### Screening crystals of space group P2/m for a chosen transverse speed of sound

Our goal is to find, among 11 crystals of space group P2/m, a crystal with a transverse speed of sound of 1.451 km/s, to within 0.100 km/s. The transverse speed of sound is calculated with PET-OMat-S in UPET, one candidate at a time. From earlier calculations, we already know the mean nearest-neighbour distance of each candidate:

| candidate | mean nearest-neighbour distance (Å) |
|---|---|
| Zn2PbN2 | 2.1190 |
| NbRuN2 | 2.1215 |
| Nb3W | 2.8201 |
| Ge4Te2SeS | 2.8424 |
| TaVW2 | 2.7104 |
| HfTi2VN4 | 2.1377 |
| NbCrMo2N4 | 2.1391 |
| Ag2Au2Pt | 2.8699 |
| CoNi2AuSn4 | 2.5765 |
| Al7Co | 2.6636 |
| CoPtRu2Si8 | 2.3855 |

Earlier results give a useful rule for crystals of space group P2/m: where the mean nearest-neighbour distance is larger, the transverse speed of sound is mostly lower. We let this guide the choice.

We begin with NbCrMo2N4. The calculation gives 4.822 km/s.

Too high. Ag2Au2Pt, whose mean nearest-neighbour distance is 2.8699 Å, is larger in mean nearest-neighbour distance and gives 1.443 km/s.

So this crystal is the one we wanted, and we are done.